Calculations with PBEsol in VASP 6.6.1 are used to find the share of In replaced by Cd that brings the lattice parameter a of In4SbAs3 (P-43m) to 6.1968 Å, within 0.0020 Å. Calculations can be done at 0, 6.25, 12.5 and 25 % and at no other setting.

A first calculation at 0 % yields 6.2020 Å. A value that is too high at the outermost setting leaves a single direction open. The search therefore continues with 6.25 % and obtains 6.1956 Å. This agrees with 6.1968 Å to within the tolerance, and the search is complete.